## Tuning AlB2N3 (Fmm2) to a set lattice parameter b through the pressure

Question: at which pressure does the lattice parameter b of AlB2N3 (Fmm2) reach 6.48 Å, within 0.01 Å? Calculations with rev-vdW-DF2 in VASP answer it. Runs are available only at 0, 0.5, 1 and 1.5 GPa.

First run: 0 GPa, giving 6.76 Å. Current value: too high. It is known that pressure usually shortens the lattice parameters. That points to 0.5 GPa, which gives 6.65 Å.

A straight line through the two latest runs meets the target at about 1.27 GPa. At 1.5 GPa, the nearest setting, the run gives 6.48 Å. That is close enough to 6.48 Å. Search done after three runs.